**Finding a target formation energy among crystals of space group I-4**

Among 11 crystals of space group I-4, we look for one with a formation energy of -2.2041 eV/atom, within 0.0900 eV/atom. We calculate candidates one by one with MACE-MPA-0 in MACE 0.3.16. Earlier calculations give the mean nearest-neighbour distance of each candidate:

| candidate | mean nearest-neighbour distance (Å) |
|---|---|
| SnSiO4 | 1.69 |
| ZrHfSiGeSe8 | 2.47 |
| HfSi4GeN8 | 1.78 |
| TiSi5N8 | 1.76 |
| LuHf2TaO8 | 2.01 |
| ZrGeSn2O8 | 1.95 |
| ZrHfSiGeS8 | 2.29 |
| Li2CdSiS4 | 2.28 |
| ZrHfSiGeO8 | 1.80 |
| Al4InSb4P | 2.56 |
| La8Sn5Pb | 3.27 |

Earlier results on crystals of space group I-4 point to a trend: where the mean nearest-neighbour distance is larger, the formation energy is mostly higher. This trend guides the choice.

1. We begin the search with ZrHfSiGeSe8 and obtain -0.6483 eV/atom.
2. The value is too high. Next comes HfSi4GeN8, whose mean nearest-neighbour distance of 1.78 Å is smaller, and it gives -0.8848 eV/atom.
3. Since the value lies above the target, we move to a smaller mean nearest-neighbour distance and take SnSiO4, at 1.69 Å. It yields -2.2203 eV/atom.

The result lies within the tolerance of the target, which makes this the crystal we seek.